The task is to find which of 8 crystals that contain tellurium has a density of 7.9 g/cm³, to within 0.1 g/cm³. We work through the candidates one by one. The calculations use r2SCAN+D4 in the unnamed code. We already know the mean atomic mass for all candidates. The table shows these values.

| candidate | structure | mean atomic mass (u) |
|---|---|---|
| Hg5TeSe4 | I-4m2 | 144.6 |
| ZnTe | R3m | 96.5 |
| Al2TeS2 | I4_1md | 49.1 |
| Zn8TeSe3S4 | Pm | 63.5 |
| Al2GaTl3TeSe5 | Cm | 104.9 |
| In6Te2Se3S | Cm | 101.1 |
| MgTe | R3m | 76.0 |
| Al2TeSe | P-6m2 | 65.1 |

I used a trend from earlier results for crystals that contain tellurium. In these, a higher mean atomic mass mostly comes with a higher density.

The first candidate is In6Te2Se3S. Its density comes out as 5.3 g/cm³.

That value is too low. We move to a higher mean atomic mass and take Hg5TeSe4, whose mean atomic mass is 144.6 u. The result is 7.9 g/cm³.

This is within the tolerance. So this crystal is the one, found after two runs.